At which pressure does the mean nearest-neighbour distance of MgZn2O3 (P3m1) reach 1.9782 Å, within 0.0010 Å? I answered this with PBE calculations in SIESTA. The only settings available for runs are 0, 2, 4 and 6 GPa.

At 0 GPa the result is 1.9982 Å. The result so far is too high. Since pressure usually brings the atoms closer together, I moved to 4 GPa, which gives 1.9785 Å. That is within the tolerance, so the search ends here.